# Uniaxial stress of BeTe (zinc blende) as a function of strain along [111] under uniaxial stress

The question is this. At what strain along [111] under uniaxial stress does the uniaxial stress of BeTe (zinc blende) reach -1.152 GPa, within 0.100 GPa? We answer it with PBEsol calculations in GPAW. Calculations can be run at -1, -0.5, +0.5 and +1 %, and at no other setting.

To begin, we take +0.5 %. This yields 0.586 GPa. The current value is too high. It is known that more stretching needs more tensile stress. This points towards -0.5 %, which gives -0.594 GPa.

A linear estimate from the last two points puts the target near -0.97 %. We run at -1 %, the closest setting on offer, and get -1.195 GPa. That lies within the tolerance. The search is complete after three runs.